# Tuning the minimum direct gap of WMoS4 (single layer) by strain along the line at right angles to a shortest lattice vector under uniaxial stress

Calculations with PBE, run in the unnamed code, were set up to find the strain along the line at right angles to a shortest lattice vector under uniaxial stress at which the minimum direct gap of WMoS4 (single layer) reached 1.663 eV, give or take 0.007 eV. Only a fixed set of settings was available for the simulations: -1.5, -0.75, 0, +0.75 and +1.5 %.

The search began at 0 %, which gave 1.708 eV.

That was too high, and a single run could not show which way to go, so a second run followed at +0.75 %. It gave 1.680 eV.

A linear estimate from the last two runs put the target near +1.21 %, so the run was made at +1.5 %, the closest setting available. It gave 1.645 eV.

No setting hit the mark. The neighbours +0.75 % and +1.5 % bracketed 1.663 eV, yet both missed by more than the tolerance allowed. Of the two, +0.75 % came closest, with 1.680 eV, and a straight line through both results crossed the target near +1.11 %.

Each run mentioned above is listed here in the order in which it was done.

| strain (%) | minimum direct gap (eV) |
|---|---|
| 0 | 1.708 |
| 0.75 | 1.680 |
| 1.5 | 1.645 |